The goal: among 11 bismuth-doped crystals, find a substitution energy of 0.9 eV. Within 0.1 eV is fine. The substitution energy comes from MACE-MPA-0+D3(BJ), run in MACE, candidate by candidate.

Earlier calculations gave the change in volume per atom for every candidate. The table lists them.

<table>
<tr><th>candidate</th><th>crystal structure</th><th>defect</th><th>change in volume (%)</th></tr>
<tr><td>WMo3Te2Se6</td><td>P3m1</td><td>Bi-doped, cell of 36 atoms</td><td>−0.1</td></tr>
<tr><td>Si3Ge3N8</td><td>R3</td><td>Bi-doped, cell of 28 atoms</td><td>4.9</td></tr>
<tr><td>Mg2SiSnN4</td><td>C2</td><td>Bi-doped, cell of 32 atoms</td><td>1.4</td></tr>
<tr><td>ZnSiN2</td><td>R3m</td><td>Bi-doped, cell of 28 atoms</td><td>4.6</td></tr>
<tr><td>MgCdTe2</td><td>P3m1</td><td>Bi-doped, cell of 36 atoms</td><td>1.3</td></tr>
<tr><td>SnS2</td><td>CdI2 type</td><td>Bi-doped, cell of 27 atoms</td><td>1.9</td></tr>
<tr><td>WSeS</td><td>P-6m2</td><td>Bi-doped, cell of 24 atoms</td><td>4.4</td></tr>
<tr><td>Y2CdS4</td><td>spinel</td><td>Bi-doped, cell of 28 atoms</td><td>1.3</td></tr>
<tr><td>Ga2CdSe4</td><td>I-4</td><td>Bi-doped, cell of 35 atoms</td><td>1.4</td></tr>
<tr><td>SiGe5N8</td><td>Pm</td><td>Bi-doped, cell of 28 atoms</td><td>4.9</td></tr>
<tr><td>BaSnF4</td><td>P4/nmm</td><td>Bi-doped, cell of 24 atoms</td><td>0.6</td></tr>
</table>

In bismuth-doped crystals, earlier results link the two. A larger change in volume per atom mostly means a higher substitution energy. We let that steer the choice. First candidate: Bi-doped Y2CdS4. Result: 1.3 eV. That's above the target. We go for a smaller change in volume per atom: Bi-doped BaSnF4, with 0.6 %. Result: 0.9 eV. So the answer is Bi-doped BaSnF4, with 0.9 eV. We needed two runs to get there.